**Finding the pressure that gives HfNiSi4 (P2/c) a chosen lattice parameter a**

I tried to determine the pressure at which HfNiSi4 (P2/c) reaches a lattice parameter a of 5.64 Å, allowing a deviation of 0.01 Å. All runs were done with PBEsol in VASP 6.6.1. The settings available to me were 0, 3, 6 and 12 GPa, and no others.

The first calculation was at 0 GPa, and the result was 5.73 Å.

The value so far was too high. Since pressure usually shortens the lattice parameters, I moved to 6 GPa, which gave 5.64 Å. Because this result is within the tolerance of the target, I did not need any further runs.